At which pressure does the band gap of CsAgO (I4/mmm) come to 1.61 eV, within 0.02 eV? This question is answered here with r2SCAN+rVV10 calculations in VASP. Before these calculations, the structures of the crystals had been relaxed with a different method, PBEsol. Only the settings 0, 2, 4 and 6 GPa were available for the runs.

Starting at 0 GPa, the calculation returns 1.77 eV. Run one used an end setting and came out too high. That leaves settings on one side only. Next is 2 GPa, which gives 1.62 eV. This meets the target of 1.61 eV within the tolerance, which brought the search to an end.